Which of 10 crystals that contain phosphorus has a minimum direct gap of 1.0 eV, within 0.1 eV? Calculations with PBEsol in Quantum ESPRESSO, one candidate at a time, can find out. For every candidate, the mean atomic mass is known in advance, as follows.

| candidate | structure | mean atomic mass (u) |
|---|---|---|
| KPH2SO3 | Cm | 19.0 |
| Al5In2P7 | R3m | 41.5 |
| Al2GaInP4 | Amm2 | 45.3 |
| AlGa7As5P3 | Cm | 61.4 |
| SrMg2P2 | P-3m1 | 39.6 |
| Al4Sb2AsP | Cm | 57.2 |
| Al3Sb2P | I-4m2 | 59.2 |
| Al2Ga2AsP3 | P3m1 | 45.2 |
| AlGa4As4P | R3m | 63.7 |
| Al2Ga2As3P | Pm | 56.1 |

A useful pattern holds for crystals that contain phosphorus in earlier results: a higher mean atomic mass mostly comes with a smaller minimum direct gap. First up is KPH2SO3, with a result of 4.7 eV. Too high, then. Next is AlGa7As5P3, whose mean atomic mass of 61.4 u is higher, and it yields 0.9 eV. This crystal fits, and the search ends here.